**Screening crystals that contain iodine for a target effective hole mass**

The aim of this numerical experiment is to find, among 15 crystals that contain iodine, one whose effective hole mass is 1.437 mₑ within 0.040 mₑ. The effective hole mass is calculated with PBEsol in GPAW, one candidate at a time. The following table lists the band gap of each candidate, as known from earlier calculations.

| candidate | band gap (eV) |
|---|---|
| Cs2SnPbI6 (P4/m) | 0.714 |
| Cs2LuAgI6 (Fm-3m) | 1.984 |
| K6ICl5 (Cmmm) | 4.512 |
| Mg2AlTlI8 (Cmmm) | 0.366 |
| KNaI2 (R-3m) | 3.709 |
| Rb2SnPbI6 (P4/mmm) | 0.525 |
| TlPbI3 (cubic perovskite) | 1.011 |
| Mg4CI4 (I4/mmm) | 0.296 |
| NaCuI2 (R-3m) | 1.411 |
| Li2HgI4 (P-42m) | 1.597 |
| K2PtI6 (P4/mnc) | 0.835 |
| Cs3I2Br (C2/m) | 3.837 |
| SrCaAsI (Pmm2) | 0.644 |
| Mg4IBr7 (Cm) | 2.882 |
| Cs2Ge2I3Br3 (Cm) | 0.457 |

Since earlier results for crystals that contain iodine show a larger effective hole mass mostly accompanying a larger band gap, this relation serves as a guide in the search.

The search starts with Mg4CI4, whose effective hole mass is calculated to be 0.515 mₑ. Since the result lies below the target, we turn to a crystal with a larger band gap, namely KNaI2 at 3.709 eV. It gives 0.893 mₑ. This is too low, so the next candidate should have a larger band gap. We choose K6ICl5, whose band gap is 4.512 eV, and obtain 1.449 mₑ. The crystal therefore matches the target within the tolerance and is the one the search was looking for.